Using VASP with PBE, we search for the pressure at which In2Pt10CS (Pmmm) has a lattice parameter a of 4.1485 Å, to within 0.0040 Å. Runs can be done at 0, 1.5, 3 and 6 GPa, but not at any setting in between or beyond.

We start at 1.5 GPa and get 4.1264 Å.

The current result is too low. Given that pressure usually shortens the lattice parameters, the setting 0 GPa is the sensible next step, and it yields 4.1470 Å. This result is close enough, so no further runs are needed.